This entry looks for the pressure at which H3C3S (P2_1/c) has a minimum direct gap of 1.18 eV, within 0.04 eV. The runs use TASK in VASP. r2SCAN+D3(BJ) was used for the preceding structure relaxation. No setting other than 0, 2, 4, 6 and 8 GPa is open for a run.

First run: 1.97 eV at 0 GPa.

The first run sat at the edge of the available settings. It came out too high. Settings on only one side are left to try. The run with 4 GPa gives 1.49 eV.

The next setting comes from a straight line through the last two runs, which gives about 6.6 GPa. The nearest available choice is 6 GPa. The run there gives 1.32 eV.

By a straight line through the last two results, the target lies at about 7.6 GPa. 8 GPa is the nearest setting that can be used. It gives 1.19 eV.

The search ends here, after four runs. The result is within the tolerance.